A crystal is sought among 13 crystals of three elements whose maximum zone-centre phonon frequency without LO shift lies within 30 cm⁻¹ of 798 cm⁻¹. The candidates are calculated in turn with PBE+D3(BJ), run in Quantum ESPRESSO 7.5. Earlier calculations have already determined the bulk modulus of each candidate. These values are listed here.

```
candidate,bulk modulus (GPa)
Al2TeSe (R3m),27.7
BiIO (P4/nmm),35.2
In2SeS (R3m),28.9
RbCdBr3 (cubic perovskite),28.1
CdSnBr6 (R3),13.2
Ge2CO2 (I-4m2),64.2
GeSiC2 (P-6m2),87.8
BiTeF (P6_3mc),34.1
BiBrO (P4/nmm),38.9
TlSbO2 (P4mm),40.6
B2PN (Cm),192.9
GaInSe2 (R3m),28.7
GaSBr (Pmmn),26.9
```

For crystals of three elements, earlier results indicate that a higher bulk modulus mostly goes with a higher maximum zone-centre phonon frequency without LO shift. The search uses this relation. The first candidate is GaSBr. Its maximum zone-centre phonon frequency without LO shift comes out as 336 cm⁻¹. The result is below the target. The next candidate should have a higher bulk modulus, and GeSiC2 (bulk modulus 87.8 GPa) gives 923 cm⁻¹. The last two points, taken on a straight line, give about 74.8 GPa as the bulk modulus for the target. The nearest remaining crystal is Ge2CO2, at 64.2 GPa, and it yields 779 cm⁻¹. With a result this close to 798 cm⁻¹, this crystal is the one looked for, and the search is complete.